Using VASP and TPSS, we sought the biaxial strain in the (0001) plane at which the minimum direct gap of K2BaMgP2O8 (P-3m1) comes to 5.93 eV, with a tolerance of 0.01 eV. Prior to these runs, each structure was relaxed with r2SCAN. We can run at -1.5, -1, -0.5 and 0 % and at no other setting.

At 0 %, the starting value is 5.89 eV. With the first run at an extreme setting and its value too low, the search can only continue to one side. −1 % gives 5.97 eV. A linear estimate from the last two runs puts the target at about −0.50 %, so we run the closest setting, −0.5 %, and get 5.93 eV. The result is within tolerance, which ends the search after three runs.

The table lists every run above in order.

| strain (%) | minimum direct gap (eV) |
|---|---|
| 0 | 5.89 |
| −1 | 5.97 |
| −0.5 | 5.93 |